## Crystals of four elements screened for a given density

This search went through 14 crystals of four elements to find one with a density of 6.2 g/cm³, within 0.2 g/cm³, with the density obtained for each candidate in turn from SevenNet-0 calculations in SevenNet.

For all candidates, the mean atomic mass was available in advance, as listed in the following table.

```
candidate   structure  mean atomic mass (u)
Os2P2NCl           Pc                  82.0
Zr2GeSnO8        Pmm2                  41.8
PdPtTeS          Pmm2                 115.3
RbLaAsCl          R3m                  83.7
La2LuAlO6        C2/m                  57.6
Li4TaAlO6        Amm2                  27.6
Mg2SiSnO6          R3                  29.1
La3Ge2N3O4      I-4m2                  55.7
Al3NiPtRh        P3m1                  72.9
Ba2LaAsO6       Fm-3m                  58.4
In4Co6AgPd       Pmm2                  85.6
ZrHfTi2O8         P-1                  41.1
ZrHf2TiO8       I-42m                  52.0
Li2V3MnO8         R3m                  25.0
```

We used a trend seen in earlier results for crystals of four elements: a higher mean atomic mass mostly went with a higher density.

First, Al3NiPtRh was calculated, giving a density of 8.9 g/cm³. Because the last result was too high, ZrHfTi2O8, with a lower mean atomic mass of 41.1 u, was calculated next and gave 5.8 g/cm³. From the last two results, a linear estimate pointed to a mean atomic mass of about 45.2 u. Among the remaining candidates, Zr2GeSnO8 was closest, with 41.8 u, and its result was 6.1 g/cm³. This crystal met the requirement, and no further candidates were checked.